Finding the strain along [010] under uniaxial stress at which HfTiO4 (C2/m) reaches a chosen band gap

For HfTiO4 (C2/m), we look for the strain along [010] under uniaxial stress that brings the band gap to 2.80 eV, allowing a tolerance of 0.01 eV. Each run is a calculation with PBEsol in GPAW. The calculations are limited to a fixed set of settings, namely -3, -1.5, 0, +1.5 and +3 %, and no values in between are available.

A first run at +3 % yields 2.68 eV.

The first run used a setting at one end of the available range, and its value came out too low. Only settings on one side remain, so the next run uses +1.5 %. It gives 2.71 eV.

A straight line through the last two runs reaches the target at about -3.0 %. The nearest available setting is -3 %, and it gives 2.91 eV.

From a linear estimate based on the last two runs, the target should lie near -0.5 %. The run at 0 %, as close as the settings allow, gives 2.74 eV.

A linear estimate from the last two runs puts the target at roughly -1.1 %. The nearest setting is -1.5 %, which gives 2.80 eV.

With this the target of 2.80 eV is reached within the tolerance, and the search ends after five runs.